We screened 11 crystals of space group I4/mcm for a formation energy of -1.96 eV/atom, within 0.07 eV/atom, by calculating one candidate at a time with PBE in the unnamed code.

The mean nearest-neighbour distance of each candidate, known from earlier calculations, is listed below.

```
candidate	mean nearest-neighbour distance (Å)
KSn2Cl5	2.765
Na2Hg	3.223
Na2Zn	3.050
ScBiO3	2.155
ZnPbTe2	2.903
ZnPbS2	2.589
HgPbS2	2.769
KBa4Sb3O	2.877
AlGaO3	1.901
CdPbS2	2.746
MgPbS2	2.664
```

Candidates were chosen according to earlier findings for crystals of space group I4/mcm, in which a larger mean nearest-neighbour distance mostly accompanied a higher formation energy. We began with KBa4Sb3O, which gave -1.35 eV/atom. The result exceeded the target, so a candidate with a smaller mean nearest-neighbour distance was calculated next. For ZnPbS2, with 2.589 Å, the result was -0.51 eV/atom. The value for ZnPbS2 did not follow the rule of thumb and lay further from the target. The mean nearest-neighbour distance alone thus did not decide the outcome, and the search proceeded. To lower the result, we selected AlGaO3, whose mean nearest-neighbour distance of 1.901 Å was smaller, and obtained -1.97 eV/atom. This crystal was accordingly the one sought, and no further candidates were examined after three runs.